## Which of the crystals that contain selenium has the maximum zone-centre phonon frequency without LO shift we want

Which of 13 crystals that contain selenium has a maximum zone-centre phonon frequency without LO shift of 328.14 cm⁻¹, within 7.00 cm⁻¹? To find out, we run rev-vdW-DF2 calculations in VASP 6.6.1, one candidate per run. The table below lists the mean nearest-neighbour distance of each candidate, known from earlier calculations.

| candidate | mean nearest-neighbour distance (Å) |
|---|---|
| GeSe2 (CdI2 type) | 2.59 |
| InSe (C2/m) | 2.70 |
| ZnSnSeS (R3m) | 2.50 |
| Ge3Te2Se (P3m1) | 2.80 |
| HgSe (P3_221) | 2.57 |
| HfSeS (P-3m1) | 2.59 |
| HfSe2 (P6_3/mmc) | 2.69 |
| MgSnSe2 (P4mm) | 2.69 |
| WMoSe4 (P-6m2) | 2.54 |
| MoSeS (P-3m1) | 2.47 |
| ZnSnSeS (P-6m2) | 2.50 |
| Hf2Si2SeS (P4mm) | 2.64 |
| PbSe (rock salt) | 3.08 |

We can lean on earlier results here. For crystals that contain selenium, a larger mean nearest-neighbour distance mostly comes with a lower maximum zone-centre phonon frequency without LO shift.

1. Our first calculation is for MoSeS, which comes to 382.67 cm⁻¹.
2. The result exceeds the target, and the search turns to a larger mean nearest-neighbour distance. The choice is HgSe, at 2.57 Å, which yields 204.06 cm⁻¹.
3. This undershoots. The search turns to ZnSnSeS (R3m), whose mean nearest-neighbour distance is smaller at 2.50 Å. The result is 323.47 cm⁻¹.

Here we have it: this crystal is the one we wanted.